### Search for the biaxial strain in the (0001) plane that gives Al6AsP5 (P3m1) a target density

At which biaxial strain in the (0001) plane does Al6AsP5 (P3m1) have a density of 2.52 g/cm³? A deviation of up to 0.01 g/cm³ is accepted. The search uses PBEsol calculations run in VASP. The set of accessible settings is limited to -1, 0, +1 and +2 %.

Run 1: 0 %. Result: 2.60 g/cm³. The current value is too high. It is known that stretching a crystal usually lowers its density. The next setting is chosen on that basis. The run uses +2 %. It gives 2.52 g/cm³. This value is within the tolerance around the target of 2.52 g/cm³. The search is complete after two runs.